### Matching a set bulk modulus within a group of crystals of space group R-3

We look among 13 crystals of space group R-3 for a bulk modulus of 113 GPa within 6 GPa, calculating one candidate after another with MACE-MPA-0+D3(BJ) in MACE 0.3.16.

Each candidate's formation energy, taken from earlier calculations, is listed below.

```
candidate	formation energy (eV/atom)
ScAl3O6	-3.309
Li2TaNbO6	-2.784
Mg6TeSeO12	-2.281
NaLiN2O6	-1.193
YAlO3	-3.408
NbCuO3	-1.910
LaMg2TaO6	-3.117
InGeTe3	-0.171
NaTaO3	-2.830
YAl3O6	-3.333
La2SnPbO6	-2.600
Ca2ScBiO6	-2.679
NaNbO3	-2.615
```

The choice is guided by earlier results for crystals of space group R-3: a higher formation energy mostly means a lower bulk modulus.

The first run, for Li2TaNbO6, gives 147 GPa. Too high, hence Mg6TeSeO12, with formation energy −2.281 eV/atom, which is higher. It gives 140 GPa. A linear estimate places the target near a formation energy of −0.341 eV/atom. Of the remaining candidates, InGeTe3 (−0.171 eV/atom) is closest and yields 29 GPa. Linear estimate from the last two results: formation energy about −1.768 eV/atom. Closest remaining: NbCuO3 at −1.910 eV/atom, result 129 GPa. To come down, the search turns to a higher formation energy: NaLiN2O6 (formation energy −1.193 eV/atom) yields 39 GPa. The search closes without a find. Between −1.910 eV/atom and −1.193 eV/atom, where the results and the guiding rule put the formation energy of the wanted crystal, there is no untried candidate. Of all results, the one for NbCuO3 came closest, at 129 GPa.